## Searching crystals that contain silicon for a chosen bulk modulus

Among 10 crystals that contain silicon, we look for one with a bulk modulus of 59.5 GPa, to within 7.0 GPa. Each candidate is calculated in turn with PET-MAD-S 1.6, using UPET 0.3.1. Before choosing, we list the mean nearest-neighbour distance of each candidate, which earlier calculations have already provided.

```
candidate  structure  mean nearest-neighbour distance (Å)
TaMoSiC          R3m                                2.270
Si4SnC3         P3m1                                1.950
ZnCdSi         P-6m2                                2.591
Nb2Si2CN        P4mm                                2.031
NaSr2SiCl       P4mm                                2.963
NbWMoSi6        Fmm2                                2.608
TiW2Si5Ge       I4mm                                2.615
NbMoSiC          R3m                                2.272
SiSnPb3          R3m                                2.788
BaCaSi4       C222_1                                2.656
```

Among crystals that contain silicon, a larger mean nearest-neighbour distance has mostly gone with a lower bulk modulus in earlier results. We use this to decide which candidate to try.

The search begins with NbWMoSi6, whose bulk modulus turns out to be 180.5 GPa.

That is too high, so we turn to a crystal with a larger mean nearest-neighbour distance: NaSr2SiCl, whose mean nearest-neighbour distance is 2.963 Å. It gives 17.8 GPa.

The straight line through the two most recent results meets the target at a mean nearest-neighbour distance near 2.872 Å. So SiSnPb3 is next, at 2.788 Å, and it gives 39.5 GPa.

A straight line through the last two results puts the target at a mean nearest-neighbour distance of about 2.627 Å. Of the remaining candidates, TiW2Si5Ge comes nearest (2.615 Å), and it gives 169.3 GPa.

From a linear estimate based on the last two results, the target lies at a mean nearest-neighbour distance of about 2.761 Å. The nearest remaining candidate, BaCaSi4 with 2.656 Å, gives 56.8 GPa.

The search is complete after five runs, since this crystal meets the requirement.